# Control of the uniaxial stress of Bi2SeO2 (I4/mmm) by the strain along [001] under uniaxial stress

Calculations with PET-OMat-S in UPET 0.3.1 locate the strain along [001] under uniaxial stress at which the uniaxial stress of Bi2SeO2 (I4/mmm) comes to 1.638 GPa, accepting a deviation of 0.100 GPa. We compute this quantity only at -1.5, -0.75, +0.75 and +1.5 %.

A first calculation at +0.75 % gives 0.864 GPa. The value so far is too low. Since more stretching needs more tensile stress, the next run uses +1.5 %, which gives 1.625 GPa. The result meets the tolerance, and no further runs are needed.